Finding an ionisation energy match among films with (10-11) faces

Which of 12 films with (10-11) faces has an ionisation energy of 4.52 eV, within 0.20 eV? Candidates are calculated one by one with PBEsol in VASP 6.6.1.

Band gap of the candidates, from earlier calculations:

| candidate | crystal structure | film | band gap (eV) |
|---|---|---|---|
| Ge(10-11) | P6_3/mmc | 10.9 Å, H-capped | 0.658 |
| Li2SnN2(10-11) | P-3m1 | 5.0 Å | 1.099 |
| CaZn2P2(10-11) | P-3m1 | 9.2 Å | 0.942 |
| SrSb2O6(10-11) | P-31m | 14.0 Å | 2.184 |
| SrZn2Sb2(10-11) | P-3m1 | 10.4 Å | 0.281 |
| SiO2(10-11) | – | 14 Å, O at the surface | 2.228 |
| Al2O3(10-11) | R-3c | 7.9 Å | 3.732 |
| Ge2Sn(10-11) | P-3m1 | 3.4 Å, H-capped | 0.727 |
| Lu2O3(10-11) | P-3m1 | 8.1 Å | 3.358 |
| SiGe3(10-11) | R-3m | 6.8 Å, H-capped | 1.194 |
| CaZn2Sb2(10-11) | P-3m1 | 10.2 Å | 0.338 |
| Sc2O3(10-11) | P-3m1 | 10.3 Å | 0.841 |

Guide for the selection: in earlier results for films with (10-11) faces, band gaps and ionisation energies mostly rise together. Run 1, CaZn2P2(10-11): 4.83 eV. The result is above target, so Ge2Sn(10-11), with a smaller band gap of 0.727 eV, is next. It gives 4.83 eV. This is too high, so a crystal with a smaller band gap comes next: CaZn2Sb2(10-11), whose band gap is 0.338 eV. It gives 4.04 eV. Linear estimate: band gap near 0.574 eV. Ge(10-11), at 0.658 eV, is nearest among those left and gives 4.39 eV. Ge(10-11) meets the target with 4.39 eV, after four runs.